Using optB86b-vdW in VASP 6.6.1, we search for the biaxial strain in the (100) plane that brings the mean nearest-neighbour distance of GeO2 (rutile) to 1.928 Å, accepting any result within 0.002 Å. The setup allows runs at 0, +1.5, +3 and +4.5 % only, and nothing in between.

Our first calculation was done at 0 %. It gives 1.894 Å.

Our current value was too low. Physics helps here: stretching a crystal usually moves its atoms apart. That fixes the side of the next setting, +1.5 %, and the run there gave 1.910 Å.

The last two runs define a straight line that crosses the target at about +3.2 %. At +3 %, the closest setting we can use, the result is 1.925 Å.

Since the last step did not go far enough, the next setting is +4.5 %, further in the same direction, with a result of 1.929 Å.

The value is within the tolerance, and we stopped the search at this point, after four runs in total.